## Films that contain tungsten: identification of a crystal with a target surface energy

Target: a surface energy of 1.4 J/m², within 0.1 J/m². Candidates: 12 films that contain tungsten. Method: LDA in SIESTA 5.4.2, one candidate per run. Values of mean nearest-neighbour distance for each candidate, from earlier calculations, are listed below.

```
candidate,crystal structure,film,mean nearest-neighbour distance (Å)
SrWO4(001),I4_1/a,11.8 Å,1.91
SrW2O6(010),C2/m,17.6 Å,1.94
HfWO4(100),P4/nmm,3.5 Å,1.97
TaW2(001),Fmmm,13.5 Å,2.69
WN(10-10),wurtzite,7.6 Å,1.96
TiWO4(001),P-42_1m,11.6 Å,1.91
WMo2(001),Fmmm,13.3 Å,2.66
WO2(100),rutile,9.9 Å,1.92
IrWO4(010),Cmmm,6.7 Å,1.95
Nb2WMo2(100),C2/m,13.0 Å,2.65
W2Mo(001),Fmmm,20.0 Å,2.68
WP(100),Pnma,14.2 Å,2.44
```

The selection uses a trend from earlier results for films that contain tungsten: where the mean nearest-neighbour distance is larger, the surface energy is mostly higher.

Starting with IrWO4(010), the result is 1.6 J/m². Since the value is above the target, SrWO4(001) is chosen next for its smaller mean nearest-neighbour distance of 1.91 Å. It yields 0.7 J/m². Since the value is below the target, SrW2O6(010) is chosen next for its larger mean nearest-neighbour distance of 1.94 Å. It yields 1.4 J/m². The crystal therefore matches the target, and no further candidates are needed.